Calculations with PBE+D3(BJ) in Quantum ESPRESSO, one candidate at a time, look for a minimum direct gap of 2.93 eV within 0.09 eV among 13 crystals that contain zinc.

Below are the formation energies of all candidates, as calculated earlier.

| candidate | structure | formation energy (eV/atom) |
|---|---|---|
| ZnPbNCl | P3m1 | -0.2093 |
| Zn2BrCl3 | P3m1 | -1.1424 |
| ZnPb2I6 | P3m1 | -0.8491 |
| ZnHg2Te3 | C2 | -0.1348 |
| ZnCdTe2 | P-4m2 | -0.3417 |
| ZnCd2I6 | P-3m1 | -0.8222 |
| Zn6SeS5 | P3m1 | -0.8306 |
| ZnPbTe2 | P6_3mc | -0.1592 |
| ZnSnBr6 | R3 | -0.9532 |
| ZnSiN2 | R-3m | -0.4889 |
| ZnCdBr4 | C2/m | -1.0373 |
| ZnGa2S4 | P-42m | -0.8316 |
| ZnS | P3m1 | -0.5387 |

The search is guided by earlier results for crystals that contain zinc: where the formation energy is higher, the minimum direct gap is mostly smaller.

First candidate: Zn6SeS5, 1.65 eV. Since the result falls short, the next pick has a lower formation energy: Zn2BrCl3 at -1.1424 eV/atom, yielding 3.21 eV. By a straight line through the last two results, the target lies near a formation energy of -1.0864 eV/atom. ZnCdBr4, at -1.0373 eV/atom, comes nearest and gives 3.01 eV. Close enough to 2.93 eV, so this is the crystal sought.